For W3MoSe4S4 (P3m1), the mean nearest-neighbour distance should come to 2.453 Å, within 0.001 Å, and the task is to find the biaxial strain in the (0001) plane that does this. Calculations are made with GFN1-xTB in tblite. The setup allows runs at -3, -2, -1 and 0 %, with no settings in between or beyond these.

Starting at 0 %, the calculation gives 2.469 Å. So far the result is too high. It is known that stretching a crystal usually moves its atoms apart. That points to −1 % as the next setting, and it gives 2.463 Å.

The straight line through the two latest points crosses the target at roughly −2.7 %. At −3 %, the nearest setting, the value is 2.451 Å. The target lies between the results at −3 % and −1 %, so the next run is at −2 %, between them. It gives 2.457 Å. No setting reaches the target of 2.453 Å within the tolerance. The neighbouring settings −3 % and −2 % give results on either side of it, but neither is close enough. The closest is −3 %, with 2.451 Å. A straight line between the two results reaches the target at about −2.7 %.